We seek the biaxial strain in the (0001) plane at which LuAlO3 (R3c) attains a static permittivity of 19.2 to within 0.3, determining it through PBEsol calculations in VASP 6.6.1. Calculations are available only at -0.8, 0, +0.8 and +1.6 %, so the answer has to be drawn from these settings.

The first run, at -0.8 %, gives 17.9.

A value that is too low at the very end of the range leaves only the settings on one side to be tried, and the search accordingly moved to +0.8 %, where the result was 21.2.

Linear estimation from the two most recent results places the target near -0.17 %. The closest setting on offer is 0 %, where the result is 19.2.

As this result falls within the tolerance around the target of 19.2, the search stopped at this point.